Screening crystals of space group P1 by band gap

Among 14 crystals of space group P1, one with a band gap of 2.628 eV (tolerance 0.200 eV) is sought. Each candidate is calculated separately, PBE in GPAW.

The table lists the mean atomic mass, known beforehand, for each candidate.

\begin{tabular}{lr}
\hline
candidate & mean atomic mass (u) \\
\hline
TaVTe5Se3 & 110.68 \\
HfSi2GeN4O2 & 39.53 \\
SiGeSnO6 & 35.05 \\
RbKIn2B2P4H2O18 & 26.32 \\
WO3 & 57.96 \\
ZrSi2GeN4O2 & 30.80 \\
Pb4AsTe2Br & 154.85 \\
Rb & 85.47 \\
HgCdTe2 & 142.05 \\
Al6GaInB4As12 & 53.70 \\
MgZn2HgSe2S2 & 72.21 \\
ZrHfSi2O8 & 37.82 \\
NaAgBi2P4Se12 & 81.02 \\
TiSi2GeN4O2 & 26.47 \\
\hline
\end{tabular}

For crystals of space group P1, earlier results link mean atomic mass and band gap: where the mean atomic mass is higher, the band gap is mostly smaller. This sets the order of the search.

1. The first candidate is RbKIn2B2P4H2O18. Its band gap comes out as 4.076 eV.
2. To bring the value down, WO3 is chosen for its higher mean atomic mass (57.96 u). Result: 2.704 eV.

This crystal meets the target within the tolerance. The search stops here.